# Screening oxygen vacancies for a set value of defect formation energy

Among 14 oxygen vacancies, one is sought whose defect formation energy equals 4.52 eV to within 0.10 eV. Candidates are calculated one by one with PBE in VASP 6.6.1.

Values of the maximum shift of a host atom from earlier calculations are given below for all candidates.

```
candidate  crystal structure                                               defect  max. shift of a host atom (Å)
Ba2ZrSnO6             P4/mmm           O vacancy (next to 2 Zr), cell of 29 atoms                            0.1
SnO                        –                   O vacancy, sheet, cell of 35 atoms                            0.3
Mg2ZnCdO4                 Cm            O vacancy (site 8 of 8), cell of 31 atoms                            0.3
AlGa2InO6                 Cm  O vacancy (next to 2 Al and 1 Ga), cell of 29 atoms                            0.3
ZnSiO3                  Imm2            O vacancy (site 2 of 4), cell of 29 atoms                            0.3
Ba2ZrHfO6             P4/mmm  O vacancy (next to 1 Hf and 1 Zr), cell of 29 atoms                            0.0
Al2SiO5                 Pnnm            O vacancy (site 1 of 4), cell of 31 atoms                            0.3
AlGaO3                  C2/m  O vacancy (next to 2 Al and 1 Ga), cell of 29 atoms                            0.2
AlGa3O6                   R3            O vacancy (site 1 of 2), cell of 39 atoms                            0.4
LiCuO                   Cmme                          O vacancy, cell of 23 atoms                            0.2
Al2O3                   C2/m            O vacancy (site 1 of 3), cell of 29 atoms                            0.2
SiO2                  P3_121                          O vacancy, cell of 26 atoms                            0.7
SiGeSn2O8               Cmmm           O vacancy (next to 1 Si), cell of 23 atoms                            0.2
Ta3NbO10                  Pm           O vacancy (site 3 of 10), cell of 27 atoms                            0.2
```

Among oxygen vacancies, a larger maximum shift of a host atom has mostly gone with a lower defect formation energy in earlier results. The choice of candidates follows this.

Starting with the O vacancy in Ba2ZrSnO6, the result is 6.54 eV. To bring the value down, a candidate with a larger maximum shift of a host atom is taken: the O vacancy in Mg2ZnCdO4, at 0.3 Å. The result is 4.51 eV. The result matches the target of 4.52 eV within the tolerance. This crystal is the one looked for.